## Finding a crystal with a wanted ionisation energy among films with (001) faces

Among 9 films with (001) faces, one with an ionisation energy of 8.757 eV, within 0.200 eV, is sought. Candidates are calculated one at a time with HISS in the unnamed plane-wave code. Before these calculations, all structures had been relaxed with HSE06. The following values of band gap for the candidates come from earlier calculations.

| candidate | crystal structure | film | band gap (eV) |
|---|---|---|---|
| Ca2PN3(001) | Cmce | 11.2 Å | 3.9 |
| Ag2SeO4(001) | Fddd | 9.4 Å | 3.5 |
| GaBiO3(001) | Pcca | 5.0 Å | 4.3 |
| ScVO4(001) | I4_1/a | 13.2 Å | 4.8 |
| BaTiS4(001) | C2/c | 5.6 Å | 3.0 |
| Ba2CuP2O8(001) | C2/m | 13.2 Å | 4.7 |
| GeN2(001) | Pa-3 | 9.4 Å | 2.9 |
| SrGeF6(001) | Fm-3m | 12.6 Å | 9.4 |
| Bi2SO2(001) | Pnnm | 5.7 Å | 1.3 |

The choice rests on earlier results for films with (001) faces, in which a larger band gap mostly comes with a higher ionisation energy.

Bi2SO2(001) comes first. Its ionisation energy is 5.726 eV. Since the value is too low, Ba2CuP2O8(001) follows, with its larger band gap of 4.7 eV. The result is 7.364 eV. That lies below the target. Choosing a larger band gap leads to ScVO4(001), at 4.8 eV, which gives 9.637 eV. Going by the results so far and the rule that guided the search, the wanted crystal should have a band gap between 4.7 eV and 4.8 eV. None of the untried candidates lies in that range, so the search ends here. The closest result came from ScVO4(001), with 9.637 eV.